We sought which of 8 crystals that contain lead has a formation energy of -1.67 eV/atom, within 0.08 eV/atom, calculating the formation energy one candidate at a time with PBEsol in Quantum ESPRESSO.

For each candidate, the table below gives the volume per atom obtained in earlier calculations.

```
candidate         structure  volume per atom (Å³)
Ta2Pb2O7              Fd-3m                13.893
Zr2GePbO6            P4/mmm                13.928
La2MgPb            P6_3/mmc                30.223
ZrTiPb2O6              P4mm                13.531
LaPb2PO6              Fm-3m                13.210
SrPbO3     cubic perovskite                15.080
BaSrPb2O6              P4mm                15.540
Ti3PbB                Pm-3m                15.926
```

The choice among the candidates is guided by earlier results for crystals that contain lead, in which a larger volume per atom mostly came with a higher formation energy. For the first candidate, Ti3PbB, the calculation gives -0.39 eV/atom. As the result is too high, LaPb2PO6 was taken next because of its smaller volume per atom, 13.210 Å³, and it gives -2.02 eV/atom. On a linear estimate, the target should be met at a volume per atom near 13.793 Å³. Ta2Pb2O7, with a volume per atom of 13.893 Å³, is the nearest of the remaining crystals and gives -2.31 eV/atom. This result for Ta2Pb2O7 goes against the rule of thumb, moving away from the target, and so the volume per atom cannot be all that matters. Being too low, this led us to a candidate with a larger volume per atom, namely BaSrPb2O6 (15.540 Å³), for which the calculation gives -1.73 eV/atom. As this value agrees with -1.67 eV/atom within the tolerance, this is the crystal sought, and the search ends here.